Calculations with WC in SIESTA 5.4.2 serve to establish the pressure at which Pt (fcc) attains a mean nearest-neighbour distance of 2.723 Å, within 0.003 Å. The available runs are restricted to the settings 0, 5, 10 and 20 GPa.

The first run, at 0 GPa, gives 2.777 Å.

It is known that pressure usually brings the atoms closer together. With the present value too high, the appropriate next setting is 5 GPa, and it gives 2.762 Å.

From the last two runs, a linear estimate puts the target at approximately 18.0 GPa. The next run is therefore at 20 GPa, the nearest setting available, and gives 2.722 Å.

This meets the target within the tolerance, and the search is concluded.

A record of all runs, in the sequence performed, is given in the table below.

| pressure (GPa) | mean nearest-neighbour distance (Å) |
|---|---|
| 0 | 2.777 |
| 5 | 2.762 |
| 20 | 2.722 |